**Locating the biaxial strain in the (001) plane that yields a desired density for Hf4ZnSn (C2/m)**

The aim is a density of 12.19 g/cm³ (tolerance 0.04 g/cm³) for Hf4ZnSn (C2/m), to be reached by varying the biaxial strain in the (001) plane. Calculations use PET-OMat-S in UPET 0.3.1. Runs can be carried out only at -3, -1.5, 0, +1.5 and +3 %, with no intermediate settings.

We start at 0 % and obtain 11.85 g/cm³.

-3 % is chosen next because the value is too low and stretching a crystal usually lowers its density. This run gives 12.19 g/cm³.

This value falls inside the tolerance, which concludes the search.